Finding a crystal with the wanted substitution energy among nitrogen-doped crystals that contain carbon

Among 14 nitrogen-doped crystals that contain carbon, I wanted one with a substitution energy of -0.990 eV, to within 0.100 eV. The substitution energy was calculated with PBEsol in VASP for one candidate at a time.

For each candidate, the distance to the site's neighbours from earlier calculations is as follows.

\begin{tabular}{lrrr}
\hline
candidate & crystal structure & defect & mean distance to neighbours (Å) \\
\hline
Si5GeC6 & P3m1 & N-doped, cell of 48 atoms & 1.924 \\
Al4CO4 & Cmc2\_1 & N-doped, cell of 36 atoms & 1.883 \\
HfC & rock salt & N-doped, cell of 32 atoms & 2.303 \\
TiAl2Mo3C2 & P3m1 & N-doped, cell of 32 atoms & 2.083 \\
SrHfB2C2 & P-3m1 & N-doped, cell of 24 atoms & 1.731 \\
Ta2C & CdI2 type & N-doped, cell of 27 atoms & 2.179 \\
ScCrC2 & P6\_3/mmc & N-doped, cell of 32 atoms & 1.508 \\
TiNbC2 & R-3m & N-doped, cell of 28 atoms & 2.194 \\
WMoC2 & Pmm2 & N-doped, cell of 32 atoms & 2.189 \\
Nb2InC & P6\_3/mmc & N-doped, cell of 32 atoms & 2.166 \\
SiC & I-4m2 & N-doped, +1\% biaxial strain in the (001) plane, cell of 54 atoms & 1.922 \\
HfTa2C3 & P-3m1 & N-doped, cell of 24 atoms & 2.274 \\
Si3Ge2C & P3m1 & N-doped, +2.25\% biaxial strain in the (0001) plane, cell of 24 atoms & 1.674 \\
TiTa3Al2C2 & P3m1 & N-doped, cell of 32 atoms & 2.160 \\
\hline
\end{tabular}

The choice follows a trend seen earlier among nitrogen-doped crystals that contain carbon, where a larger distance to the site's neighbours mostly goes with a lower substitution energy. I started with N-doped Si5GeC6, which gives -0.434 eV. To bring the value down I chose N-doped TiTa3Al2C2, with a larger distance to the site's neighbours (2.160 Å). It gives -0.732 eV. Above the target, so I went to a larger distance to the site's neighbours. N-doped TiNbC2 (2.194 Å) gives -1.686 eV. Too low. I moved to N-doped Nb2InC, whose distance to the site's neighbours is smaller at 2.166 Å, and got -0.897 eV. This crystal fits the target within the tolerance, and I stopped the search after four runs.